# Tuning BaTe (rock salt) to a wanted minimum direct gap by varying the thickness of a film with (110) faces

We want the thickness of a film with (110) faces at which BaTe (rock salt) has a minimum direct gap of 1.23 eV, give or take 0.05 eV. The runs below use PBEsol in VASP 6.6.1. The choice is limited to 4.9, 9.8, 14.7 and 19.7 Å, so any answer has to be one of those.

The first run, at 4.9 Å, gives 2.37 eV. Too high on the first try, and that try was already at one end of the range. So the remaining candidates all lie on one side, and the next run uses 14.7 Å, giving 1.36 eV. The direction was right, but the change was too small. Going further, to 19.7 Å, gives 1.23 eV. That meets the target within the tolerance, and the search ends here.